The task is to find the strain along [001] under uniaxial stress at which the transverse strain of Al2Ga2PN3 (Cm) reaches −0.243 %, within 0.050 %. Calculations with PET-OMat-S in UPET 0.3.1 answer this. Calculations are available only at -2, -1, +1 and +2 %.

A first calculation at −2 % yields 0.454 %. A result that is too high calls for a change of setting. The change is chosen because a crystal that is stretched in one direction usually shrinks across it. +1 % is taken next. It yields −0.235 %. This value is close enough to the target. The search is complete.